## CaSn3Se4 (Pm-3m): reaching a target density by varying the share of Se replaced by S

We want to find the share of Se replaced by S at which the density of CaSn3Se4 (Pm-3m) reaches 4.83 g/cm³, within 0.05 g/cm³. To answer this, we run MACE-MPA-0+D3(BJ) calculations in MACE. Only the following settings can be computed: 0, 25, 50, 75 and 100 %.

A first run at 0 % gives a value of 5.59 g/cm³. Too high at the first, end-of-range setting. That leaves settings on one side only. The next, 50 %, gives 5.07 g/cm³.

Fitting a straight line to the last two points, we expect the target at roughly 73 %. The closest available choice, 75 %, yields 4.81 g/cm³. This is within the tolerance, so the search ends here.